## The biaxial strain in the (0001) plane at which CdHgAsI (R3m) reaches a given mean nearest-neighbour distance

The runs below search for the biaxial strain in the (0001) plane that gives CdHgAsI (R3m) a mean nearest-neighbour distance of 2.643 Å, allowing 0.002 Å either way. They were done with LDA in VASP. Calculations exist at -3, -2, -1 and 0 %. Settings in between were not run.

At -2 %, the first calculation gives 2.623 Å. Because stretching a crystal usually moves its atoms apart, a value that is too low tells us which side to search next. The next setting is 0 %, with a result of 2.643 Å. This is within the tolerance, and the search ends after two runs.